Using PBEsol in SIESTA, we calculate the formation energy of 11 crystals that contain copper one by one until one comes within 0.06 eV/atom of -0.46 eV/atom. Here is the mean nearest-neighbour distance of each candidate, taken from earlier calculations.

```
candidate,mean nearest-neighbour distance (Å)
TiAlCuAg (P4mm),2.6317
SrZnCuGe2 (I-4m2),2.6633
In2CuPd3Sn2 (Pmm2),2.7600
NaGa2CuO4 (P-6m2),1.9628
In3Cu2Sn (Amm2),2.8335
TaAl7CuW2 (Cm),2.6313
AlCuHg2Se4 (I-4),2.4578
InCuAuSn (P3m1),2.6682
Ba2LaCu3O7 (Pmmm),2.1049
CuSe (P4_2/mmc),2.4205
TiNbAl4Cu2 (P-4m2),2.6674
```

Earlier results for crystals that contain copper show that those with a larger mean nearest-neighbour distance mostly have a higher formation energy. We use that to pick the next candidate.

First up is Ba2LaCu3O7, with a formation energy of -1.97 eV/atom. That is too low, so we pick a crystal with a larger mean nearest-neighbour distance next: In2CuPd3Sn2, whose mean nearest-neighbour distance is 2.7600 Å. It gives -0.21 eV/atom. Drawing a straight line through the last two points, the target should be near a mean nearest-neighbour distance of 2.6669 Å. We take TiNbAl4Cu2 (2.6674 Å), the nearest one left, and get -0.19 eV/atom. The result for TiNbAl4Cu2 moved away from the target, against the rule of thumb, so the mean nearest-neighbour distance is not all that counts here. We carry on with the search. To bring the value down, we choose a crystal with a smaller mean nearest-neighbour distance, namely TaAl7CuW2 (2.6313 Å). The result is -0.12 eV/atom. TaAl7CuW2 does not follow the rule of thumb: its result moved away from the target. So the mean nearest-neighbour distance is not everything, and we continue. To bring the value down, we choose a crystal with a smaller mean nearest-neighbour distance, namely AlCuHg2Se4 (2.4578 Å). The result is -0.45 eV/atom. So this crystal matches within the tolerance, and the search stops here.